The volume per atom of HfWO5 (I4mm) depends on the pressure. We look for the setting that gives 17.797 Å³, within 0.070 Å³. Each run uses PET-MAD-S 1.6 in UPET 0.3.1. Only a fixed set of settings is available: 0, 3, 6 and 9 GPa.

At 0 GPa the calculation gives 19.081 Å³.

Physics points the way here: pressure lowers the volume per atom. With the value too high, we pick 3 GPa. The result is 18.636 Å³.

Fit a straight line to the last two points. It predicts the target at about 8.7 GPa. At 9 GPa, the nearest setting, we obtain 17.750 Å³.

The result is within the tolerance, so no further run is needed.